Which of the crystals of space group P3m1 that contain fluorine has the wanted mean nearest-neighbour distance

From 12 crystals of space group P3m1 that contain fluorine, find one with a mean nearest-neighbour distance of 2.12 Å, to within 0.01 Å. Candidates are calculated singly with PBEsol in GPAW.

The table gives the known mean atomic mass of the candidates:

| candidate | mean atomic mass (u) |
|---|---|
| CsTiTlF6 | 55.5 |
| Cu2IF | 68.2 |
| CsHfTlF6 | 70.0 |
| RbKGeF6 | 34.6 |
| CsRbZrF6 | 47.1 |
| CsRbHfF6 | 56.8 |
| CsKSnF6 | 45.0 |
| CsTlSnF6 | 63.3 |
| CsKHfF6 | 51.6 |
| Hg2AsF | 123.8 |
| CsNaSnF6 | 43.2 |
| CsRbSnF6 | 50.1 |

Earlier results for crystals of space group P3m1 that contain fluorine show that those with a higher mean atomic mass mostly have a larger mean nearest-neighbour distance. This guides the choice of the next candidate.

Starting with Hg2AsF, the result is 2.48 Å.

To bring the value down, CsNaSnF6 is taken next, since its mean atomic mass is lower (43.2 u). The result is 2.13 Å.

The search therefore ends here, after two runs, with the crystal that reaches 2.12 Å.